Which of 11 crystals that contain sodium comes to a band gap of 1.30 eV, within 0.20 eV, was determined through successive revTPSS calculations in VASP, one candidate per run. The candidates and their mean nearest-neighbour distance, as known from earlier calculations, are set out below.

\begin{tabular}{lrr}
\hline
candidate & structure & mean nearest-neighbour distance (Å) \\
\hline
NaMgBi & P4/nmm & 3.085 \\
NaCrO2 & C2/m & 2.100 \\
Na3AsS4 & I-43m & 2.454 \\
NaBr & rock salt & 2.996 \\
NaLi2AgSe2 & P-4m2 & 2.715 \\
Na2Ca2SbAs & Pmm2 & 2.937 \\
Cs2NaAlH6 & Fm-3m & 2.104 \\
Na6CdSn2 & C2/m & 3.055 \\
KNaNbBiO6 & F-43m & 2.192 \\
Na3PS4 & P-42\_1c & 2.358 \\
NaHF2 & R-3m & 1.444 \\
\hline
\end{tabular}

For crystals that contain sodium, earlier calculations indicate that the band gap is mostly smaller where the mean nearest-neighbour distance is larger. The search made use of this. For Na6CdSn2, the first crystal calculated, the band gap is 0.00 eV. The value being too low, the search turns to Na2Ca2SbAs, which has a smaller mean nearest-neighbour distance (2.937 Å). Its calculated value is 0.00 eV. Too low a value calls for a smaller mean nearest-neighbour distance, so Na3AsS4, with 2.454 Å, follows and gives 1.71 eV. Drawing a straight line through the last two points suggests a mean nearest-neighbour distance of roughly 2.570 Å, and NaLi2AgSe2, at 2.715 Å, is the closest candidate left. Its value is 1.40 eV. This crystal is therefore the one that was sought, and the search ended there.